# Tuning the mean nearest-neighbour distance of CdS (zinc blende) by biaxial strain in the (111) plane

The question is which biaxial strain in the (111) plane gives CdS (zinc blende) a mean nearest-neighbour distance of 2.5790 Å, allowing 0.0010 Å. It is settled by PBE calculations in CP2K. Runs exist for -3, -1.5, 0, +1.5 and +3 % only.

A first calculation at +1.5 % returns 2.5761 Å. It is known that stretching a crystal usually moves its atoms apart. With the current value too low, the next run uses +3 % and yields 2.5789 Å. That result meets the target of 2.5790 Å within the tolerance, so no further runs are needed.